We look for a crystal among 10 crystals that contain zinc whose band gap is 3.8 eV, to within 0.1 eV. Each candidate is calculated separately with r2SCAN+SOC, using the unnamed plane-wave code. The following table gives, for each candidate, the mean nearest-neighbour distance as found in earlier calculations.

\begin{tabular}{lrr}
\hline
candidate & structure & mean nearest-neighbour distance (Å) \\
\hline
ZnSiN2 & Pna2\_1 & 1.81 \\
ZnSnN2 & Pna2\_1 & 2.05 \\
HfZn3Al2Ga & C2/m & 2.76 \\
ZnGaCuIr & I-4m2 & 2.64 \\
ZrZnSeC & P3m1 & 2.18 \\
ZnGeN2 & Pna2\_1 & 1.90 \\
Zn3Al & Cu3Au type & 2.76 \\
HgZnTe2 & P6\_3mc & 2.70 \\
Zn2AlCu5 & I4/mmm & 2.56 \\
Zn2TeSe & R3m & 2.50 \\
\hline
\end{tabular}

The choice is guided by earlier results for crystals that contain zinc. In those, crystals with a larger mean nearest-neighbour distance mostly show a smaller band gap.

The first calculation, for ZnSnN2, gives 0.5 eV. That is too low, so a crystal with a smaller mean nearest-neighbour distance is next: ZnSiN2, with a mean nearest-neighbour distance of 1.81 Å. It gives 3.9 eV. This value matches the target of 3.8 eV, so the crystal is the one sought, and we stop here.